Out of 11 crystals that contain selenium, we want the one with a band gap of 0.93 eV within 0.07 eV. The band gap comes from MS2 calculations in GPAW, done candidate by candidate. The atomic positions and cell shapes used here were obtained earlier with LDA. The candidates and their known mean atomic mass are listed in the table below.

```
candidate           mean atomic mass (u)
Zn4SeS3 (P-43m)                     54.6
ZnSe (zinc blende)                  72.2
Cd2SeS (R3m)                        84.0
NaNbSeS (P-6m2)                     56.7
AlCuSe2 (I-42d)                     62.1
CdSe (wurtzite)                     95.7
Hg2SeS (R3m)                       128.1
AlCu2BSe4 (I-4)                     60.1
CuBSe2 (I-42d)                      58.1
Mg2SeS (R3m)                        39.9
CdPbSe2 (P3m1)                     119.4
```

Earlier results tell us that for crystals that contain selenium, the band gap is mostly smaller when the mean atomic mass is higher. That guides the choice here. We start with Mg2SeS, which gives 3.56 eV. That is too high, so next we take a crystal with a higher mean atomic mass: CdPbSe2, whose mean atomic mass is 119.4 u. It gives 0.92 eV. The result lies within the tolerance, so this crystal is the one we wanted.